A search through crystals of space group Fmmm for a given volume per atom

Calculations with PBE in VASP 6.6.1, one candidate at a time, are used to find which of 10 crystals of space group Fmmm has a volume per atom of 16.56 Å³, allowing 0.60 Å³.

For every candidate, the mean atomic mass is known in advance and given in the following table.

| candidate | mean atomic mass (u) |
|---|---|
| Cs | 133 |
| Ti2C | 36 |
| Cu | 64 |
| Cr4F | 45 |
| CsSi4Sb2 | 70 |
| Cr | 52 |
| AlAs4 | 65 |
| Sc | 45 |
| PrW2I2 | 152 |
| Ti2W | 93 |

For crystals of space group Fmmm, previous calculations show that those with a higher mean atomic mass usually also have a larger volume per atom, and the search makes use of this trend.

1. The calculation begins with Ti2C and returns 15.45 Å³.
2. The result falls short, which calls for a crystal with a higher mean atomic mass. The choice falls on Cr4F, at 45 u, and the calculation gives 16.37 Å³.

That falls inside the tolerance, so this is the crystal the search set out to find.